**Biaxial strain in the (001) plane as a control parameter for the volume per atom of In4Se3 (Pnnm)**

For In4Se3 (Pnnm), the biaxial strain in the (001) plane required to bring the volume per atom to 27.78 Å³, within 0.06 Å³, was established by a series of PBEsol calculations with VASP 6.6.1. Runs can be performed only at the settings 0, +1.2, +2.4 and +3.6 %, and no intermediate values are accessible.

The first calculation, performed at 0 %, yielded 27.02 Å³. The value obtained so far was too low. Since stretching a crystal usually gives it more volume, the search moved to +2.4 %, which gave 27.82 Å³. This result agrees with the target within the tolerance, so that no further runs were required. Exactly 27.78 Å³ would be reached at approximately +2.28 %, as estimated by interpolation between the runs.